Target: a minimum direct gap of 2.223 eV for BaO (rock salt), within 0.008 eV. The pressure is varied, and each run is calculated with r2SCAN in VASP 6.6.1. Calculations are available only at 0, 1, 2 and 4 GPa.

A first run at 0 GPa gives 2.387 eV.

With the value of the first run too high at the extreme setting, the search can proceed in one direction only. It continues with 1 GPa, giving 2.345 eV.

Fitting a straight line to the last two runs puts the target near 3.9 GPa. At 4 GPa, the nearest available setting, the result is 2.222 eV.

This is within tolerance of the target, 2.223 eV, and the search ends after three runs.